We want to find the share of Ta replaced by V at which TaB (Cmcm) has a mean nearest-neighbour distance of 2.08 Å, within 0.01 Å. To find it, we use calculations with PET-MAD-S 1.6, carried out in UPET 0.3.1. Calculations are available only at the following settings: 0, 25, 50, 75 and 100 %.

A first run at 25 % yields 2.11 Å. Too high, then. One result alone does not show the direction, so the next run is at 75 %. The result is 2.04 Å. From a straight line through the two most recent results, the target lies at about 46 %. So the next run is at 50 %, the nearest available setting. It gives 2.08 Å. The result lies within the tolerance, so no further runs are needed.